Crystals that contain platinum: screening by heat capacity at 300 K

Which of 9 crystals that contain platinum has a heat capacity at 300 K of 25.3 J/(K·mol of atoms), within 0.1 J/(K·mol of atoms)? Candidates are calculated one at a time with PBEsol in Quantum ESPRESSO 7.5.

Known mean nearest-neighbour distances of the candidates, taken from earlier calculations:

| candidate | mean nearest-neighbour distance (Å) |
|---|---|
| Cu6AuPt (Fm-3m) | 2.60 |
| Pt3Pb (Cu3Au type) | 2.87 |
| Li2PtSb (F-43m) | 2.72 |
| AlCuPt2 (P4/mmm) | 2.63 |
| PtSb2 (Pa-3) | 2.68 |
| PtW (Pmma) | 2.73 |
| K2PtCl4 (P4/mmm) | 2.55 |
| VPt2 (Immm) | 2.67 |
| PtIrSi (half-Heusler) | 2.43 |

Within crystals that contain platinum, earlier results mostly pair a larger mean nearest-neighbour distance with a higher heat capacity at 300 K. The selection follows this.

Starting with PtIrSi, the result is 22.8 J/(K·mol of atoms). The result lies below the target, so the search moves to a larger mean nearest-neighbour distance. Pt3Pb, at 2.87 Å, gives 25.5 J/(K·mol of atoms). Too high. Next is PtW, which has a smaller mean nearest-neighbour distance (2.73 Å), giving 24.6 J/(K·mol of atoms). Search closed without a result. The target was 25.3 J/(K·mol of atoms), and from the completed runs and the search rule the mean nearest-neighbour distance needed falls between 2.73 Å and 2.87 Å. For the candidates still untried, every mean nearest-neighbour distance lies outside that range. Pt3Pb's result of 25.5 J/(K·mol of atoms) came closest.